My question here is simple: what pressure brings the lattice parameter a of K6ZnSe4 (P6_3mc) to 10.136 Å, give or take 0.007 Å? To find out, I ran PET-MAD-S 1.6 calculations in UPET. I could only run the calculations at 0, 0.5, 1 and 1.5 GPa, so the answer has to come from those settings.

I started at 0 GPa and got 10.187 Å. So far the value was too high. It is well established that pressure usually shortens the lattice parameters, so the next setting to try was 1 GPa, and it gave 10.090 Å.

A straight line through the last two runs reaches the target at about 0.53 GPa. The nearest setting available is 0.5 GPa, and it gives 10.133 Å. That is close enough to the target of 10.136 Å, so the search ends after three runs.